Which of 12 crystals that contain phosphorus has a minimum direct gap of 1.33 eV, to within 0.10 eV? The minimum direct gap is obtained candidate by candidate from PBEsol calculations in VASP. From earlier calculations, the candidates have the following values of volume per atom.

```json
[
  {"candidate": "AlInP2", "structure": "F-43m", "volume per atom (Å³)": 22.8},
  {"candidate": "ScGaIn2P4", "structure": "P3m1", "volume per atom (Å³)": 24.1},
  {"candidate": "Sr6BiPN2", "structure": "Fm-3m", "volume per atom (Å³)": 26.5},
  {"candidate": "Al3Ga2InP6", "structure": "Pm", "volume per atom (Å³)": 21.1},
  {"candidate": "AlGa3Sb2P2", "structure": "Pmm2", "volume per atom (Å³)": 24.2},
  {"candidate": "TaPO5", "structure": "C2/c", "volume per atom (Å³)": 12.9},
  {"candidate": "VPO5", "structure": "C2/c", "volume per atom (Å³)": 11.4},
  {"candidate": "Ga3AsP2O12", "structure": "C2", "volume per atom (Å³)": 13.3},
  {"candidate": "SrP", "structure": "P-62m", "volume per atom (Å³)": 27.5},
  {"candidate": "AlGaIn4P6", "structure": "P3m1", "volume per atom (Å³)": 23.6},
  {"candidate": "LiIn3P2Te2", "structure": "P-4m2", "volume per atom (Å³)": 28.5},
  {"candidate": "AlGa2In3P6", "structure": "Cm", "volume per atom (Å³)": 22.7}
]
```

The choice of candidates rests on a trend seen in earlier results for crystals that contain phosphorus, where a larger volume per atom mostly comes with a smaller minimum direct gap.

The initial calculation, for ScGaIn2P4, yields 0.88 eV.

Since the result is too low, Al3Ga2InP6 is chosen next for its smaller volume per atom (21.1 Å³). Its calculation yields 1.40 eV.

This crystal thus meets the target of 1.33 eV within the tolerance and ends the search after two runs.